One candidate at a time, CHGNet 0.3.0 calculations in the chgnet package give the transverse speed of sound of 17 crystals that contain tungsten, until one reaches 1.80 km/s within 0.08 km/s.

The mean atomic mass of each candidate is already known and listed below.

| candidate | structure | mean atomic mass (u) |
|---|---|---|
| W3MoO12 | Cm | 52.5 |
| ZnCdW2O8 | P2 | 56.1 |
| WSi3Pb3O12 | R3 | 56.9 |
| WN | WC type | 98.9 |
| WSn3Pb3O12 | R3 | 71.2 |
| WMoO6 | P4/mmm | 47.0 |
| NbW2 | Fmmm | 153.5 |
| RuWO5 | Amm2 | 52.1 |
| TaWO5 | Amm2 | 63.5 |
| ZrWSi2O8 | Pm | 38.3 |
| CrWO6 | Fm-3m | 41.5 |
| WSi2 | P6_222 | 80.0 |
| GaInCu2W4O16 | C2 | 54.3 |
| Hf2WSiO8 | P2 | 58.1 |
| TiWO5 | Pmn2_1 | 44.5 |
| WN | wurtzite | 98.9 |
| Hf3WO8 | P1 | 70.6 |

Previous work on crystals that contain tungsten shows that their mean atomic masses and transverse speeds of sound mostly move in opposite directions, which guides the selection.

1. For WSi3Pb3O12, calculated first, the result is 1.19 km/s.
2. The result is below the target. We turn to ZrWSi2O8, whose mean atomic mass is lower at 38.3 u, and obtain 3.51 km/s.
3. A straight line through the last two results puts the target at a mean atomic mass of about 52.0 u. Of the remaining candidates, RuWO5 comes nearest, with 52.1 u, and it gives 2.81 km/s.
4. To lower the result, we choose ZnCdW2O8, whose mean atomic mass of 56.1 u is higher. The calculation gives 1.86 km/s.

After four runs, ZnCdW2O8 gives 1.86 km/s and meets the target.